We want the biaxial strain in its plane at which CdPb3O4 (single layer) has a minimum direct gap of 1.55 eV, with a tolerance of 0.01 eV. Each run is an LDA (VWN) calculation in FLEUR MaX-R8.1. The crystal structures were relaxed beforehand with a different method, rev-vdW-DF2. The available settings are 0, +0.8, +1.6 and +2.4 %. Values between them cannot be run.

Run 1 is at +1.6 % and gives 1.59 eV. The result is too high, and one point does not give a direction. A second run at +2.4 % gives 1.55 eV. This is within the tolerance, so the search ends.